## Finding the biaxial strain in the (0001) plane that gives SiO2 (P6_222) the wanted in-plane stress

The question here is what biaxial strain in the (0001) plane brings the in-plane stress of SiO2 (P6_222) to -1.91 GPa, to within 0.20 GPa. Calculations with Tersoff in LAMMPS 22 Jul 2025 answer it. For this check, the available settings are -2, -1, +1 and +2 %, so the answer has to come from one of those.

Starting at +2 % gives 2.10 GPa. The value so far is too high. Since more stretching needs more tensile stress, the next run goes to -1 %, which gives -1.03 GPa.

Drawing a straight line through the last two results puts the target near -1.8 %. I ran the nearest setting, -2 %, and got -2.05 GPa. This one is inside the tolerance, and the search ends with three runs.